Tuning MgZnO2 (R-3m) to a wanted density by varying the strain along [0001] under uniaxial stress

At what strain along [0001] under uniaxial stress does MgZnO2 (R-3m) reach a density of 5.322 g/cm³, to within 0.006 g/cm³? Calculations with PBEsol in VASP can settle this. You can't pick an arbitrary value here. Runs are possible only at -2, -1, 0, +1 and +2 %.

The run at 0 % is the starting point, and it yields 5.292 g/cm³.

The value so far is too low. Since stretching a crystal usually lowers its density, the next setting to try is -1 %, and that gives 5.319 g/cm³.

That meets the target within the tolerance, and the search ends here.